For Zn4SiGeSn2O12 (R3), the pressure yielding a density of 6.56 g/cm³ to within 0.02 g/cm³ is sought. SevenNet-0 calculations with SevenNet are used for this purpose. Runs could be performed at 0, 2.5, 5 and 10 GPa only.

At 0 GPa, a value of 6.25 g/cm³ is obtained. The value obtained so far was too low. Since pressure raises the density, the search was moved to 2.5 GPa, where 6.33 g/cm³ was obtained. A linear estimate from the last two runs places the target near 9.7 GPa, so the closest available setting, 10 GPa, is used next and yields 6.56 g/cm³. The result falls within the tolerance, and the search was terminated at this point.